Screening crystals that contain hafnium by Young's modulus

Target: a Young's modulus of 127 GPa, within 9 GPa. Candidates: 15 crystals that contain hafnium. Each is calculated in turn with MACE-MPA-0, using MACE.

Known volumes per atom of the candidates, from earlier calculations:

```
candidate   structure  volume per atom (Å³)
ZrHfVN3         P-3m1                  10.9
Y2HfTiO7         C2/m                  15.9
ZrHf2VN4         Pmm2                  11.3
ZrHfTi2N4      P4/mmm                  10.9
Hf4AlNi4Sn       P4/m                  16.5
Hf3Sn3O2        P-62m                  20.1
Hf2TeN2          Immm                  18.9
HfV4CN4           R3m                   9.4
Hf3VN4           Pmmm                  11.1
Zr6HfTaSi8         Pm                  17.2
Hf3TiC4          Cmmm                  12.1
ZrHfNbN3       P2_1/m                  11.7
HfSi2SnO8       I-4m2                  11.0
HfTaAl4C5         R3m                  11.6
Hf2SnPb3O9       P3m1                  14.5
```

The choice uses a trend from earlier results for crystals that contain hafnium: where the volume per atom is larger, the Young's modulus is mostly lower. The first candidate is Hf3TiC4. Its Young's modulus comes out as 474 GPa. Too high, so next a crystal with a larger volume per atom: Hf3Sn3O2, at 20.1 Å³. It gives 125 GPa. The search is over: this is the crystal sought. Total: two runs.